For SiGe (P3m1), which pressure brings the lattice parameter a to 3.827 Å, within 0.004 Å? We calculate it with LDA, using CP2K. Only 0, 1.5, 3, 4.5 and 6 GPa are possible settings for a run here.

The first run, at 1.5 GPa, gives 3.847 Å.

We are too high at the moment. We know that pressure usually shortens the lattice parameters. That points to 4.5 GPa, which gives 3.808 Å.

A linear estimate through the last two runs points to about 3.0 GPa. We run the nearest setting, 3 GPa, and obtain 3.827 Å.

That is within the tolerance, so the search stops here.